**Search over biaxial strain in the (001) plane for a target volume per atom in MnFe3Co4 (Cm)**

The question is at which biaxial strain in the (001) plane the volume per atom of MnFe3Co4 (Cm) reaches 11.044 Å³, within 0.020 Å³. Calculations with PBEsol in VASP answer it. Runs are available only at 0, +0.8, +1.6 and +2.4 %.

The first setting is 0 %. It gives 10.936 Å³.

The last result was too low. The next setting was chosen on the side indicated by a known effect. That effect is that stretching a crystal usually gives it more volume. With +0.8 %, the value is 11.045 Å³. This is within the tolerance of the target, so the search stops.